Take 10 crystals of three elements. We look for a maximum zone-centre phonon frequency without LO shift of 830.74 cm⁻¹, with a tolerance of 20.00 cm⁻¹. We calculate one crystal after another with SevenNet-0 in SevenNet.

First, the known values. Earlier calculations give each candidate's volume per atom, as listed here.

```json
[
  {"candidate": "LuBiSb", "structure": "C2", "volume per atom (Å³)": 28.4},
  {"candidate": "Pd4SiGe", "structure": "Pmn2_1", "volume per atom (Å³)": 15.0},
  {"candidate": "GaInN2", "structure": "P-4m2", "volume per atom (Å³)": 13.8},
  {"candidate": "Zn3SeS2", "structure": "P3m1", "volume per atom (Å³)": 21.3},
  {"candidate": "TiSi3C4", "structure": "P3m1", "volume per atom (Å³)": 11.0},
  {"candidate": "Sr2Cl2O", "structure": "Cmmm", "volume per atom (Å³)": 24.5},
  {"candidate": "Zr3HfS8", "structure": "I-42m", "volume per atom (Å³)": 20.7},
  {"candidate": "Cs3AlF6", "structure": "Fm-3m", "volume per atom (Å³)": 20.9},
  {"candidate": "KPbAs", "structure": "P4_2/mmc", "volume per atom (Å³)": 35.3},
  {"candidate": "In3BN4", "structure": "P3m1", "volume per atom (Å³)": 13.7}
]
```

Earlier results give us a hint for crystals of three elements. Those with a larger volume per atom mostly have a lower maximum zone-centre phonon frequency without LO shift. We let this guide the choice.

1. First up is GaInN2, which gives 589.17 cm⁻¹.
2. The value is below the target. Next comes a crystal with a smaller volume per atom: TiSi3C4, at 11.0 Å³. Its result is 835.08 cm⁻¹.

That result falls inside the tolerance. The search ends here with this crystal, after two runs.